**A target mean nearest-neighbour distance among crystals that contain titanium**

The task is to find, among 10 crystals that contain titanium, a crystal with a mean nearest-neighbour distance of 1.9800 Å, to within 0.0200 Å. Each candidate is calculated separately with MACE-MPA-0 in MACE 0.3.16. The mean atomic mass needs no new calculation. Its values for all candidates are:

| candidate | mean atomic mass (u) |
|---|---|
| LiTiO2 (R-3m) | 21.70 |
| TiCo3 (Cu3Au type) | 56.17 |
| Zr4HfTi3Si8 (Pm) | 56.98 |
| KTi2BiO6 (Amm2) | 43.98 |
| Ba3ZrTiSnO9 (Amm2) | 54.25 |
| LuTiSO2 (P4/mmm) | 57.38 |
| TiAl2PbO6 (I-42m) | 40.50 |
| Ti3Nb3Al2C4 (P3m1) | 43.69 |
| TiNiWMo (F-43m) | 96.59 |
| Zr3Ti3CrN7 (Cm) | 40.52 |

Earlier results for crystals that contain titanium show that those with a higher mean atomic mass mostly have a larger mean nearest-neighbour distance. This guides the choice of the next candidate.

1. For Ba3ZrTiSnO9, the first candidate, the calculation gives 2.2069 Å.
2. This is too high, so the next candidate has a lower mean atomic mass: TiAl2PbO6, with 40.50 u. It gives 1.9923 Å.

The result matches the target of 1.9800 Å, so this is the crystal sought. The search ends after two runs.